Find the biaxial strain in the (100) plane for which the strain normal to the plane of Ni2SiGe (P2_1/m) is 2.10 %, to within 0.20 %. The strain normal to the plane comes from PBEsol calculations in Quantum ESPRESSO 7.5. The available settings are -1.6, -0.8, +0.8 and +1.6 %. There are no runs at any other setting.

We start at +1.6 %. That gives -1.41 %.

We know that a crystal that is stretched in a plane usually gets thinner across it. With the current value too low, that points to +0.8 %, and the run there gives -0.81 %.

Right direction, too short a step. So we go on to -0.8 %, which gives 0.90 %.

On a straight line through the last two results, the target sits at about -1.92 %. At -1.6 %, the nearest setting, we get 1.99 %.

Inside the tolerance. The search finishes after four runs.